For AlGa2InSb4 (Pmm2) we seek the pressure that brings its band gap to 0.60 eV, allowing a tolerance of 0.03 eV. The calculations are run with LDA in GPAW. The crystal structures had been relaxed beforehand with r2SCAN. We are restricted to the settings 0, 2, 4 and 6 GPa, since runs are possible at these and at no others.

A first calculation at 0 GPa yields 0.00 eV.

With the first run made at a limit of the range and its value too low, settings on only one side are left for consideration. 2 GPa is selected next. The result is 0.22 eV.

The straight line through the last pair of points crosses the target at about 5.5 GPa, so the next run is at 6 GPa, the nearest setting. It yields 0.58 eV.

This lies within the tolerance, so we are finished after three runs.